Here the goal is a mean nearest-neighbour distance of 2.132 Å for InN (zinc blende), within 0.004 Å, and the setting to vary is thickness of a film with (110) faces. All runs use PET-OMat-S in UPET 0.3.1. Settings other than 3.6, 5.4, 7.1 and 8.9 Å could not be run, so only those values are covered.

First try: 3.6 Å, which gives 2.074 Å.

With the first run at the end of the range already too low, the search could only move one way. Running 5.4 Å gave 2.115 Å.

Since the change was in the right direction but too small, 7.1 Å comes next, with 2.133 Å.

That matches 2.132 Å within tolerance, so the search is done.